Search over strain along [010] under uniaxial stress for AlBN2 (Imm2). Target volume per atom: 9.444 Å³ ± 0.010 Å³. Method r2SCAN+D3(BJ), program unnamed. We can compute at -0.8, 0, +0.8 and +1.6 %, and at no setting in between.

The starting run, at +0.8 %, yields 9.589 Å³.
As stretching a crystal usually gives it more volume, a value that is too high calls for a step toward -0.8 %. That run gives 9.448 Å³.
This result is close enough to 9.444 Å³, and the search ends.